We're looking through 17 crystals that contain gallium for a volume per atom of 24.3 Å³, with a tolerance of 0.6 Å³. The volume per atom of each candidate is calculated with PBE+D3(BJ) in CP2K 2026.2 as we go.

Already known for each candidate is its mean atomic mass, shown below.

| candidate | structure | mean atomic mass (u) |
|---|---|---|
| Ga4Sb3As | Amm2 | 89.9 |
| Ga2In5As6P | R3m | 85.3 |
| GaAgSeS | P3m1 | 72.2 |
| NaAlGa | P4/nmm | 39.9 |
| Ga2PN | R3m | 46.1 |
| Ga3As2N | I-4m2 | 62.2 |
| AlGaInSb3 | P3m1 | 96.1 |
| Ga2InSb3 | Imm2 | 103.3 |
| Ga2TeSe | P-3m1 | 86.5 |
| GaIn2AsN2 | Imm2 | 67.0 |
| LuAl2GaO6 | R3 | 39.5 |
| Ga2InAs3 | P6_3mc | 79.8 |
| Al2GaAs3 | P3m1 | 58.1 |
| Al2GaSb3 | P3m1 | 81.5 |
| GaInSbAs | R3m | 95.3 |
| Al2GaP3 | P3m1 | 36.1 |
| Ga2SbP | P-4m2 | 73.0 |

Because earlier results for crystals that contain gallium show a higher mean atomic mass mostly paired with a larger volume per atom, the mean atomic mass guides which candidate to try.

Our first calculation is for Ga3As2N, which comes to 18.8 Å³.

Below the target. Next is Al2GaSb3, whose mean atomic mass is higher at 81.5 u, giving 29.3 Å³.

A straight line through the last two results puts the target at a mean atomic mass of about 72.3 u. Of the candidates left, GaAgSeS is nearest, at 72.2 u, and gives 24.1 Å³.

So the search is over, since this crystal is the one being looked for.